Goal: an in-plane stress of -3.693 GPa for Li7NbO6 (R3), within 0.300 GPa, by varying the biaxial strain in the (0001) plane. All runs use PET-OMat-S in UPET. Calculations can be run at -2, -1, +1 and +2 % and at no other settings.

Run 1 at +1 %: 1.611 GPa. With the value too high, the search moves toward -1 % because more stretching needs more tensile stress. That run gives -1.822 GPa. Drawing a straight line through the last two runs puts the target at about -2.1 %. The run at -2 %, nearest to it, gives -3.724 GPa. The result lies within the tolerance of the target, and the search stops after three runs.